### Screening crystals of three elements for a target density

This search aimed to find, among 9 crystals of three elements, one whose density came within 0.200 g/cm³ of 5.587 g/cm³. Each candidate was calculated in turn with PBEsol using Quantum ESPRESSO 7.5. The table below gives the mean atomic mass of every candidate, which was known beforehand.

| candidate | mean atomic mass (u) |
|---|---|
| HgGeSb2 (R3m) | 129.2 |
| Na2CuO2 (P-3m1) | 28.3 |
| HgCdSe2 (Pmn2_1) | 117.7 |
| CoCuPt2 (I-4m2) | 128.2 |
| LiAuSe (P4/mmm) | 94.3 |
| Ti2NbB6 (R-3m) | 28.2 |
| Hg2TeSe (P-4m2) | 151.9 |
| ZnCu2Pd (Heusler) | 74.7 |
| MgPbS2 (P4/mmm) | 73.9 |

Among crystals of three elements, earlier results had shown that a higher mean atomic mass was mostly accompanied by a higher density. I used this to choose the next candidate.

The search began with HgGeSb2, which gave 6.774 g/cm³.

The result was too high. A candidate with a lower mean atomic mass was therefore chosen, HgCdSe2 at 117.7 u, and it gave 6.834 g/cm³.

With HgCdSe2, the value moved further from the target, against expectation. This indicated that other factors besides the mean atomic mass played a part, and the search continued. To bring the value down, the search moved to a lower mean atomic mass: ZnCu2Pd, with 74.7 u, gave 9.804 g/cm³.

Against the rule of thumb, the result for ZnCu2Pd lay further from the target than before. The mean atomic mass therefore did not account for everything, and the search proceeded. As the result lay above the target, Ti2NbB6 was taken next for its lower mean atomic mass of 28.2 u, and it gave 5.420 g/cm³.

This crystal met the target within the tolerance, which concluded the search after four runs.